### Crystals that contain gallium: picking one by its effective electron mass

We search 12 crystals that contain gallium for an effective electron mass of 0.343 mₑ, within 0.040 mₑ, calculating one candidate at a time with PBE in CP2K 2026.2.

We know the minimum direct gap of every candidate from earlier calculations. The table shows them.

| candidate | minimum direct gap (eV) |
|---|---|
| Sc2GaInN4 (P3m1) | 1.3 |
| YAl6GaO12 (P1) | 3.9 |
| Al3Ga2Sb2As3 (Cm) | 0.4 |
| Y3Sc2GaN6 (P3m1) | 1.0 |
| Sr3GaPO7 (P6_3mc) | 2.9 |
| AlGaN2O8 (C2) | 4.1 |
| ScZnGaO4 (R3m) | 2.3 |
| YGaInN3 (Imm2) | 0.6 |
| Ga2InBN4 (Pm) | 1.2 |
| ScGa2InO6 (R3) | 2.6 |
| ScGaBN3 (P-3m1) | 0.9 |
| NbGaPb2O6 (Amm2) | 2.3 |

If we look at earlier results for crystals that contain gallium, a larger minimum direct gap mostly comes with a larger effective electron mass. We choose the next candidate with that in mind.

We begin with Sc2GaInN4 and get 0.204 mₑ.

The result is below the target, so we go for a larger minimum direct gap. With ScZnGaO4, at 2.3 eV, we get 0.328 mₑ.

This crystal fits 0.343 mₑ, and the search ends here after two runs.